# Locating a crystal with a given ionisation energy among films that contain phosphorus

Among 12 films that contain phosphorus, which one has an ionisation energy of 5.079 eV, to within 0.040 eV? Each candidate is calculated in turn with AM05, using SIESTA. Each crystal structure was first relaxed with PBEsol, and the calculations were then performed on the relaxed structures. The table below lists the band gap of every candidate, taken from earlier calculations.

| candidate | crystal structure | film | band gap (eV) |
|---|---|---|---|
| Sr2Zn2AsPF2(100) | – | 8 Å, P at the surface | 1.463 |
| In6SbAs3P2(10-10) | P31m | 6.4 Å | 1.015 |
| Ga3P2N(10-10) | – | 10 Å, N at the surface | 0.869 |
| AlInP2(11-20) | R3m | 8.0 Å | 1.402 |
| AlP(10-10) | wurtzite | 16.7 Å | 1.741 |
| In3SbP2(010) | Imm2 | 12.9 Å | 0.621 |
| GaP(10-10) | – | 10 Å, P at the surface | 1.387 |
| AlGaIn3P5(010) | Cm | 8.1 Å | 1.291 |
| Ga3AsP2(10-10) | – | 10 Å, As at the surface | 1.002 |
| Al2GaP2N(100) | Imm2 | 3.6 Å | 1.282 |
| BP(10-10) | wurtzite | 11.0 Å | 0.491 |
| Ge2PNO(010) | Cc | 6.2 Å | 1.319 |

Earlier results for films that contain phosphorus show that those with a larger band gap mostly have a higher ionisation energy, and we use this to guide the choice. We start with BP(10-10). Its ionisation energy is calculated to be 4.821 eV. Since the value is too low, we try In3SbP2(010), whose band gap is larger at 0.621 eV. The result is 4.470 eV. Against expectation, the result for In3SbP2(010) is further from the target. This shows that the band gap alone does not determine the outcome. We continue the search. To bring the value up, we pick a crystal with a larger band gap: Ga3AsP2(10-10), at 1.002 eV. This gives 4.657 eV. The value lies below the target, and the next choice is therefore Al2GaP2N(100), with a larger band gap of 1.282 eV. Its result is 5.263 eV. This is too high, so the next candidate should have a smaller band gap: In6SbAs3P2(10-10), with 1.015 eV. It gives 5.048 eV. That matches the target of 5.079 eV within the tolerance, and the search is complete after five runs.